Searching crystals of space group C2 for a given electronic permittivity

Problem: find a crystal among 14 crystals of space group C2 with an electronic permittivity of 2.53, within 0.10. Method: calculate the electronic permittivity with PBEsol in VASP, candidate by candidate.

Earlier calculations give the minimum direct gap of each candidate, as listed in the table below.

| candidate | minimum direct gap (eV) |
|---|---|
| ZrTi2O6 | 3.846 |
| KLiNb2O6 | 3.668 |
| ZrSi2O6 | 5.412 |
| Si3CO8 | 5.837 |
| Ti2GeO6 | 3.860 |
| Ti3GeO8 | 3.557 |
| Si3Ge3N8 | 3.047 |
| Rb2NaTi2AgO6 | 2.352 |
| AgAsO2 | 2.506 |
| Mg2Cd2Te3Se | 1.366 |
| YInSi2O7 | 3.621 |
| B3BiO6 | 4.339 |
| SiGe2SnO8 | 2.906 |
| HfTi2O6 | 3.909 |

Earlier results for crystals of space group C2 show that those with a larger minimum direct gap mostly have a lower electronic permittivity. This guides the choice.

We begin with Mg2Cd2Te3Se. Its electronic permittivity comes out as 6.72. The result is above the target. We therefore turn to a crystal with a larger minimum direct gap, namely Si3CO8 (5.837 eV), and obtain 2.59. The search is therefore complete after two runs, and this crystal is the answer.